### Required strain along [010] under uniaxial stress for a given transverse strain of AlInCu2O4 (C2/m)

This memo records a search for the strain along [010] under uniaxial stress at which AlInCu2O4 (C2/m) reaches a transverse strain of 0.17 %, give or take 0.03 %. All runs use LDA in GPAW. For this check, calculations are possible at -1.6, -0.8, +0.8 and +1.6 % only, and I cannot add intermediate settings.

The first run, at -1.6 %, gives 0.35 %.

The value so far is too high. Since a crystal that is stretched in one direction usually shrinks across it, I moved to -0.8 %, which gave 0.17 %. This is close enough to the target of 0.17 %, and the search ends after two runs.